We look for the strain along [110] under uniaxial stress at which Si (diamond) has a uniaxial stress of 2.588 GPa, within 0.200 GPa, using spline MEAM in LAMMPS 22 Jul 2025. Keep in mind that runs can be done only at -2, -1, +1 and +2 %.

Our first run is at -2 %. It yields -1.808 GPa. So far the result is too low, and more stretching needs more tensile stress. That points to +1 % as the next setting. It gives 1.387 GPa. A linear estimate from the last two runs puts the target near +2.1 %. We run at +2 %, the closest setting available, and get 2.714 GPa. The run at +2 % gives 2.714 GPa, which meets the target of 2.588 GPa. This took three runs.